Which of 9 films with (11-20) faces that contain selenium has a minimum direct gap of 1.92 eV, within 0.05 eV? To answer this, the minimum direct gap was calculated for one candidate at a time with PBE in the unnamed plane-wave code. Each candidate's mean nearest-neighbour distance has been obtained in earlier calculations. The values are summarised in the following table.

| candidate | crystal structure | film | mean nearest-neighbour distance (Å) |
|---|---|---|---|
| GeSn2Te2Se(11-20) | P3m1 | 8.7 Å | 2.803 |
| Mg4TeSe3(11-20) | R3m | 6.5 Å | 2.566 |
| CdSnTeSe(11-20) | R3m | 6.5 Å | 2.758 |
| MgCdSe2(11-20) | R3m | 8.6 Å | 2.571 |
| Cd2Hg2SeS3(11-20) | P3m1 | 10.7 Å | 2.500 |
| SnPbSeS(11-20) | R3m | 8.5 Å | 2.720 |
| ZnCd3Te2Se2(11-20) | P3m1 | 11.1 Å | 2.639 |
| LuYSe2F2(11-20) | R-3m | 6.1 Å | 2.456 |
| Mg2Hg2SeS3(11-20) | R3m | 4.2 Å | 2.408 |

Earlier results for films with (11-20) faces that contain selenium show that those with a larger mean nearest-neighbour distance mostly have a smaller minimum direct gap. This trend guided the choice of candidates.

First in line is Cd2Hg2SeS3(11-20), yielding 1.24 eV. Below target. Next is Mg2Hg2SeS3(11-20), chosen for its smaller mean nearest-neighbour distance (2.408 Å), with the result 2.39 eV. The linear estimate based on the last two results is a mean nearest-neighbour distance of about 2.446 Å. Of the candidates not yet calculated, LuYSe2F2(11-20) (2.456 Å) lies nearest and yields 1.96 eV. This matches 1.92 eV within the tolerance, and the search ends with this crystal.